Calculations with PET-OMat-S in UPET were used to find the share of Li replaced by Na giving LiGe2N3 (Cmc2_1) a lattice parameter c of 5.13 Å, within 0.01 Å. Only the settings 0, 25, 50, 75 and 100 % were available for the runs.

The run at 50 % came first and gave 5.15 Å. The result exceeded the target, but a single run gave no direction. A second run at 75 % gave 5.18 Å. A straight line through the last two runs reached the target at about 33 %. The nearest setting available, 25 %, gave 5.13 Å. The value lay within the tolerance, which ended the search.